Adjusting biaxial strain in the (010) plane to bring Ta2WCN2 (Pm) to a target mean nearest-neighbour distance

I want the biaxial strain in the (010) plane at which Ta2WCN2 (Pm) has a mean nearest-neighbour distance of 2.102 Å, to within 0.003 Å. The runs are PBE calculations in Quantum ESPRESSO. I can only run the calculations at -2.4, -1.2, 0, +1.2 and +2.4 %.

I start at 0 %, which gives 2.087 Å. The value so far is too low. Since stretching a crystal usually moves its atoms apart, I moved to +2.4 %, which gives 2.117 Å. From a straight line through the last two runs the target should lie at about +1.2 %. At +1.2 %, the closest I can use, I get 2.102 Å. That is inside the tolerance, and I need no further runs.